## A screen of crystals of space group P3m1 that contain carbon by formation energy

Our aim was to find a candidate among 8 crystals of space group P3m1 that contain carbon with a formation energy within 0.0200 eV/atom of -0.1252 eV/atom. The calculations were done one crystal at a time in UPET with PET-OMat-S+D3(BJ). For each candidate, the volume per atom is known from previous calculations:

```json
[
  {"candidate": "Si3SnC4", "volume per atom (Å³)": 11.635},
  {"candidate": "SiSnC2", "volume per atom (Å³)": 13.101},
  {"candidate": "Si7SnC8", "volume per atom (Å³)": 10.931},
  {"candidate": "SiPbC2", "volume per atom (Å³)": 14.077},
  {"candidate": "GeSiC2", "volume per atom (Å³)": 11.078},
  {"candidate": "TiSiC2", "volume per atom (Å³)": 11.568},
  {"candidate": "SiC", "volume per atom (Å³)": 10.268},
  {"candidate": "Si3PbC4", "volume per atom (Å³)": 12.045}
]
```

Earlier results for crystals of space group P3m1 that contain carbon show that those with a larger volume per atom mostly have a higher formation energy. We used this to guide which candidate to try.

For Si3PbC4, our first candidate, we get a formation energy of 0.3345 eV/atom. Since this is too high, the next candidate should have a smaller volume per atom. We chose Si7SnC8 (10.931 Å³) and got -0.1017 eV/atom. This is higher than we want, so we went to SiC, whose volume per atom of 10.268 Å³ is smaller. We get -0.3109 eV/atom. So the search stops here. To reach the target of -0.1252 eV/atom, the volume per atom would need to lie between 10.268 Å³ and 10.931 Å³, judging from our results and the rule behind the search. None of the untried candidates has a volume per atom in that window. The nearest result came from Si7SnC8, at -0.1017 eV/atom.